The question is which biaxial strain in the (0001) plane gives ScZnAlO4 (R3m) a volume per atom of 10.504 Å³, to within 0.020 Å³. I answered it with PBEsol calculations in the unnamed plane-wave code. Runs are only available at -3, -2, -1 and 0 %.

At 0 % the result is 10.746 Å³. The value is too high, and since stretching a crystal usually gives it more volume, the next run uses -1 %. It gives 10.623 Å³.

A linear estimate from the last two runs points to about -2.0 %, so I ran the nearest setting, -2 %: 10.497 Å³. That is within the tolerance, so the search stops here.